Targeting a given maximum atomic spin moment within films with (110) faces

Which of 14 films with (110) faces reaches a maximum atomic spin moment of 2.566 μB, to within 0.100 μB? Candidates are calculated in turn with LDA in FLEUR MaX-R8.1. The calculations rest on structures relaxed earlier with PBEsol.

For each candidate, the density of states near the Fermi level is known from earlier calculations and appears in the following table.

```
candidate,crystal structure,film,DOS within 0.2 eV of the Fermi level (states/eV per atom)
MnAlNi2(110),–,"8 Å, Mn at the surface",0.65
Fe2Co5(110),–,"9 Å, Fe at the surface",1.20
MnFe2Ni2(110),–,"8 Å, Mn at the surface",1.42
Ni4PdPt(110),–,"8 Å, Pd at the surface",1.78
V2MnFe(110),P4/mmm,4.0 Å,1.11
Fe5Ru2(110),–,"14 Å, Ru at the surface",1.17
Fe2Ni2Ru(110),–,"8 Å, Ru at the surface",1.30
Co3Ni2Ru(110),Pmmm,8.1 Å,1.56
CoNiPt2(110),–,"8 Å, Ni at the surface",1.44
TiMnCo2(110),–,"8 Å, Mn at the surface",0.76
GdYN2(110),P4/mmm,9.8 Å,0.02
Fe5Cu2(110),–,"14 Å, Cu at the surface",1.05
MnAl2Fe(110),P4/mmm,8.1 Å,1.00
RaMo2(110),–,"11 Å, Mo at the surface",7.25
```

Earlier results for films with (110) faces show that those with a higher density of states near the Fermi level mostly have a smaller maximum atomic spin moment, and this guides the choice of candidates.

1. For Fe5Cu2(110), the first candidate, the result is 2.171 μB.
2. A value that is too low calls for a lower density of states near the Fermi level, so MnAlNi2(110), whose density of states near the Fermi level is 0.65 states/eV per atom, is calculated next, giving 3.415 μB.
3. Since the result exceeds the target, the next choice is MnAl2Fe(110), whose density of states near the Fermi level of 1.00 states/eV per atom is higher. It yields 2.637 μB.

With this result the crystal sought is found, and no further candidates are examined.